**Search over share of P replaced by As for a specified lattice parameter b of InP (wurtzite)**

The task is to find the share of P replaced by As at which the lattice parameter b of InP (wurtzite) reaches 7.320 Å, to within 0.005 Å. Calculations with GFN1-xTB in tblite are used to answer it. Only the settings 0, 25, 50, 75 and 100 % are available for calculation.

Starting at 25 %, the value obtained is 7.304 Å. This is too low, and a single run does not show which way to go, so a second run was made at 75 %. It gives 7.369 Å.

With the target bracketed by 25 % and 75 %, the next run was made at 50 %: 7.331 Å. The bracketing settings 25 % and 50 % are neighbours, and neither brings the result within tolerance of the target, which is 7.320 Å. Of the two, 50 % is closer, at 7.331 Å. A linear fit between them meets the target at approximately 40 %.